# Searching crystals of three elements for a given minimum direct gap

Here the goal is a minimum direct gap of 5.1 eV, to within 0.2 eV, among 10 crystals of three elements. I did the calculations one by one with HSE06@PBE in GPAW. The structures were relaxed beforehand with PBEsol, not with the method used for these values.

Here are the candidates with their known mean atomic mass:

\begin{tabular}{lrr}
\hline
candidate & structure & mean atomic mass (u) \\
\hline
LiInSe2 & Pna2\_1 & 69.93 \\
ZnSiO3 & R3c & 28.29 \\
K4BeSb2 & R-3m & 58.42 \\
K2GeAs2 & Ibam & 60.13 \\
CsGeI3 & R3m & 117.25 \\
Ga2InAs3 & C222\_1 & 79.84 \\
Ca3SbN & Pm-3m & 51.20 \\
In2Ge2O7 & Fd-3m & 44.26 \\
BaLiSb & P6\_3/mmc & 88.68 \\
Y3AlO6 & Cm & 38.97 \\
\hline
\end{tabular}

In earlier results for crystals of three elements, the ones with a higher mean atomic mass mostly had a smaller minimum direct gap, which is what I used here.

I started with ZnSiO3, which gives 5.7 eV. Since the value is too high, the next choice is Y3AlO6, whose mean atomic mass is higher at 38.97 u. The result is 5.6 eV. The straight line through the last two points hits the target around a mean atomic mass of 92.37 u. BaLiSb is closest among the rest, with 88.68 u, and gives 1.4 eV. Fitting a straight line to the last two results, the target should be at a mean atomic mass of roughly 44.89 u. The closest remaining candidate is In2Ge2O7 (44.26 u), which gives 3.0 eV. I'm wrapping this up after four runs without finding a suitable crystal. The results and the search rule both put the mean atomic mass I need between 38.97 u and 44.26 u, with 5.1 eV as the goal. Of the remaining candidates, none lies in that interval. The best I have is Y3AlO6, which came out at 5.6 eV.